Target: a minimum direct gap of 3.18 eV, within 0.10 eV, for one of 10 crystals of space group C2/m. Calculations are done one at a time with PBEsol in Quantum ESPRESSO 7.5. The table below gives the formation energy of the candidates as found in earlier calculations.

| candidate | formation energy (eV/atom) |
|---|---|
| Li5NbO5 | -2.34 |
| YAl2GaN4 | -1.06 |
| Na5Br2Cl3 | -1.77 |
| VZn2AsO7 | -1.69 |
| Sc2Ti2S7 | -1.46 |
| NbGaO4 | -2.40 |
| Sc5B2N7 | -1.28 |
| Mg3ZnSe4 | -1.03 |
| MgZn6O7 | -1.57 |
| RbK5Cl6 | -2.00 |

Choice of candidate uses a trend from earlier results: among crystals of space group C2/m, those with a higher formation energy mostly have a smaller minimum direct gap.

Starting with NbGaO4, the minimum direct gap comes out at 3.84 eV. The result is above target. Next comes Li5NbO5, whose formation energy is higher at -2.34 eV/atom, and it gives 3.22 eV. It meets the target of 3.18 eV. This is the crystal sought.